# Searching crystals that contain nitrogen for a target band gap

Which of 12 crystals that contain nitrogen has a band gap of 0.68 eV, within 0.10 eV? Candidates were calculated one after another with LDA in GPAW. For the geometries, we relied on an earlier relaxation with PBE. The mean atomic mass of each candidate is already known and listed below.

| candidate | mean atomic mass (u) |
|---|---|
| Al3Ga5N8 (Cm) | 34 |
| Si5GeN8 (I-4) | 23 |
| Sc4Al2InN7 (Cm) | 32 |
| HfCrN2 (P4/mmm) | 65 |
| Al2GaN3 (Cm) | 28 |
| ScGa2InN4 (P3m1) | 44 |
| AlGa5SbN5 (Cm) | 47 |
| Zr2HfN3 (I4/mmm) | 67 |
| CaCN2 (R-3m) | 20 |
| Ga5InN6 (P3m1) | 46 |
| Al2Ga2As3N (Cm) | 54 |
| Ga6SbAs3PN (Cm) | 67 |

The choice of the next candidate was based on earlier results for crystals that contain nitrogen, in which a higher mean atomic mass mostly accompanies a smaller band gap. The first candidate, AlGa5SbN5, gives a band gap of 0.00 eV. Being too low, the value calls for a lower mean atomic mass. For Al3Ga5N8, with 34 u, the result is 2.66 eV. From the last two results, a straight line meets the target at a mean atomic mass of roughly 44 u. Among those left, ScGa2InN4 is nearest with 44 u, and its result is 1.06 eV. Following the linear estimate of about 46 u for the mean atomic mass, the next candidate was Ga5InN6 (46 u), which yields 0.72 eV. Since its value matches the target of 0.68 eV within the tolerance, this crystal is the one that was looked for.